Which of 13 crystals of space group C2/m has a band gap of 1.0 eV, within 0.2 eV? We answer this by calculating the band gap of one candidate after another with optB86b-vdW in VASP. The crystal structures had been relaxed with PBEsol before these calculations. Below, each candidate is listed with its known mean atomic mass.

| candidate | mean atomic mass (u) |
|---|---|
| Ba2GeSnF12 | 43.37 |
| Cd3Os4Si3 | 118.24 |
| TiMo2SnTe8 | 114.94 |
| CdSiO3 | 37.70 |
| SiGe7 | 67.06 |
| Ba2SiGeF12 | 37.71 |
| WMoSi2Ge2 | 80.20 |
| In2Cu | 97.73 |
| Hf3Ti4N7 | 58.93 |
| CdSnO3 | 55.82 |
| Mg5Sn2O7 | 33.64 |
| Pb5TeSe4 | 147.95 |
| Mg5Cd2O7 | 32.74 |

For crystals of space group C2/m, earlier results indicate that the band gap is mostly smaller where the mean atomic mass is higher. This trend guides the search.

Hf3Ti4N7 is calculated first and gives a band gap of 0.0 eV. Since the result falls short of the target, the next candidate has a lower mean atomic mass. This is Ba2GeSnF12 (43.37 u), which gives 5.4 eV. The linear estimate from the last two results places the target near a mean atomic mass of 56.05 u. The closest remaining candidate is CdSnO3, at 55.82 u, which yields 0.9 eV. This matches the target of 1.0 eV, so the search ends with this crystal.